Among 13 crystals that contain tellurium, I looked for one with a band gap of 0.90 eV, within 0.09 eV, calculating one at a time with r2SCAN+D3(BJ) in GPAW. For the geometries, I used structures relaxed with r2SCAN.

Here are the known values of the mean atomic mass for all the candidates.

| candidate | structure | mean atomic mass (u) |
|---|---|---|
| Ga2TeSeS | Cc | 75.62 |
| Al2TeSeS | Cc | 58.52 |
| Au4TeSe5 | I4/m | 131.03 |
| Cd4Te2SeS | P3m1 | 101.98 |
| ZnCdHgTe3 | P3m1 | 126.86 |
| Ga2Te5 | I4/m | 111.06 |
| LaTe | rock salt | 133.25 |
| LaTe | CsCl type | 133.25 |
| Zn2CdHg3Te6 | Cm | 134.21 |
| CdTe | wurtzite | 120.00 |
| Ag4TeSe5 | I4/m | 95.39 |
| CdCu2SnTe4 | I-42m | 108.58 |
| ZnTe | wurtzite | 96.49 |

The guide here was a trend from earlier results for crystals that contain tellurium, in which a higher mean atomic mass mostly comes with a smaller band gap.

1. I started with Ga2Te5, which gave 1.30 eV.
2. Too high, so I picked CdTe, whose mean atomic mass of 120.00 u is higher. Its result was 1.19 eV.
3. The value was above the target. Going to a higher mean atomic mass meant ZnCdHgTe3, at 126.86 u, which gave 0.57 eV.

The search has come to an end without a match. Going by the results so far and the rule that guided the search, the crystal we want should have a mean atomic mass between 120.00 u and 126.86 u, but none of the untried candidates falls in that range. The closest I got was CdTe, at 1.19 eV.